Task: find the pressure at which the mean nearest-neighbour distance of Na2PdC2 (P-3m1) reaches 1.854 Å, within 0.005 Å. Calculations use rSCAN in GPAW. Calculations are restricted to the settings 0, 2.5, 5 and 10 GPa.

The initial calculation is made at 0 GPa and returns 1.947 Å. The result so far is too high, and pressure usually brings the atoms closer together. On that basis the search continues with 5 GPa, which returns 1.889 Å. By a linear estimate the target lies at about 8.0 GPa. The nearest setting, 10 GPa, is run next and gives 1.851 Å. That meets the target of 1.854 Å within the set tolerance, so no further runs are needed.